For WMoTe4 (Cm), the number of layers was varied to bring the band gap to 0.98 eV, within 0.01 eV. Each run was an r2SCAN+D3(BJ) calculation in the unnamed code. Runs were possible only at the settings 1, 2, 3 and 4 layers, so the calculations were limited to these values.

At 1 layer, the first calculation gave 1.16 eV.

With the first result too high at the outermost setting, only one direction was left to search. I then ran 3 layers, and it gave 1.04 eV.

The last step had not gone far enough, although the direction was correct. The next run, at 4 layers, gave 0.98 eV.

This result was close enough to the target of 0.98 eV, and the search was stopped after three runs.